Here we have 11 crystals of space group P3m1, and we look for one with a shear modulus of 21.5 GPa, within 1.0 GPa. The shear modulus is calculated for one candidate at a time with PET-OMat-S+D3(BJ) in UPET 0.3.1.

From earlier calculations we already know the mean nearest-neighbour distance of each candidate. Here they are:

```
candidate	mean nearest-neighbour distance (Å)
Cd2AsI	2.685
Al3Ga5S8	2.332
MgGeN2	1.880
HfSiC2	1.980
ScInSe3	2.603
Ga3InTeSe3	2.549
Mg3TeSeS	2.550
ZnBeTeSe	2.328
Al3GaIn4Se6S2	2.531
Cd3TeSeS	2.642
ZrSn2Se2S4	2.608
```

For crystals of space group P3m1, a larger mean nearest-neighbour distance mostly goes with a lower shear modulus, as earlier results show. That helps us decide which candidate to try.

For Mg3TeSeS, the first one we try, the shear modulus is 12.8 GPa.

That is too low, so next we try a crystal with a smaller mean nearest-neighbour distance: Al3Ga5S8, whose mean nearest-neighbour distance is 2.332 Å. It gives 22.0 GPa.

We have found our crystal, so the search is finished.